Which of 8 crystals of space group Imm2 that contain nitrogen has a minimum direct gap of 3.270 eV, within 0.080 eV? The minimum direct gap is calculated with r2SCAN+D3(BJ) in VASP 6.6.1, one candidate at a time.

We already know the mean atomic mass of all candidates. Here it is:

| candidate | mean atomic mass (u) |
|---|---|
| GaB3N4 | 19.8 |
| InB3As2N2 | 40.6 |
| AgNO2 | 38.5 |
| AlBN2 | 16.5 |
| AlB7N8 | 13.4 |
| GaB3As2N2 | 35.0 |
| GaB7N8 | 16.1 |
| AlB3As2N2 | 29.7 |

Past calculations on crystals of space group Imm2 that contain nitrogen point to a trend. A higher mean atomic mass mostly comes with a smaller minimum direct gap. This guides the choice of candidates.

1. First up is GaB7N8, with a result of 2.197 eV.
2. The result is too low. The next pick is AlB7N8, with a lower mean atomic mass of 13.4 u. It returns 3.251 eV.

That result is close enough to the target of 3.270 eV. The search ends with this crystal.